This brief records a search for the pressure that brings the mean nearest-neighbour distance of BaF2 (fluorite) to 2.5690 Å, to within 0.0060 Å, using PBEsol+D3 as implemented in SIESTA. The admissible settings are limited to 0, 4, 8 and 12 GPa.

The search begins at 0 GPa, which gives 2.6490 Å. At this stage the result is too high. It is known that pressure usually brings the atoms closer together. The search therefore moves to 4 GPa, where the value is 2.6038 Å. On a linear estimate from the last two runs, about 7.1 GPa is required. The run at 8 GPa, closest to this, gives 2.5677 Å. With this result inside the tolerance, the search stops.